# Determination of the biaxial strain in the (001) plane at which Ge8Se7S (Pm) attains a specified volume per atom

This record addresses the following question: at which biaxial strain in the (001) plane does the volume per atom of Ge8Se7S (Pm) reach 23.481 Å³, within 0.100 Å³? The answer is determined by calculations with rev-vdW-DF2 in VASP. Calculations are available only at the following settings: -3, -1.5, 0, +1.5 and +3 %.

At 0 %, the initial calculation yields 23.143 Å³.

As stretching a crystal usually gives it more volume, and the value obtained so far was too low, the search continued with +3 %. The result was 24.254 Å³.

A linear estimate from the last two results places the target near +0.9 %. The closest setting, +1.5 %, gives 23.706 Å³.

The search ends without a match. Settings 0 % and +1.5 % are neighbours, and their results bracket 23.481 Å³, yet both fall outside the tolerance. Linear interpolation places the target at roughly +0.9 %. The nearest result is that of +1.5 %, namely 23.706 Å³.